Screening of elemental crystals by shear modulus

Among 11 elemental crystals, a crystal with a shear modulus of 5.5 GPa, within 1.0 GPa, is sought. Calculations with PBE+D3(BJ) in CP2K are carried out for one candidate after another.

Earlier calculations provide the mean nearest-neighbour distance of every candidate. The values are shown below.

<table>
<tr><th>candidate</th><th>mean nearest-neighbour distance (Å)</th></tr>
<tr><td>Te (P3_221)</td><td>2.935</td></tr>
<tr><td>C (diamond)</td><td>1.542</td></tr>
<tr><td>Sn (diamond)</td><td>2.859</td></tr>
<tr><td>Te (C2/m)</td><td>3.167</td></tr>
<tr><td>Na (bcc)</td><td>3.563</td></tr>
<tr><td>Se (P3_121)</td><td>2.467</td></tr>
<tr><td>Sn (fcc)</td><td>3.382</td></tr>
<tr><td>Ag (fcc)</td><td>2.877</td></tr>
<tr><td>Te (P3_121)</td><td>2.951</td></tr>
<tr><td>Li (fcc)</td><td>2.990</td></tr>
<tr><td>Se (P3_221)</td><td>2.463</td></tr>
</table>

In the earlier results for elemental crystals, the shear modulus was mostly lower for crystals whose mean nearest-neighbour distance is larger. This trend guided the order in which candidates were examined.

The search begins with Ag, which gives 37.5 GPa.

A crystal with a larger mean nearest-neighbour distance is required, as the last value is too high. Li, whose mean nearest-neighbour distance is 2.990 Å, yields 6.1 GPa.

The target 5.5 GPa is thereby met, so this crystal was taken as the one looked for.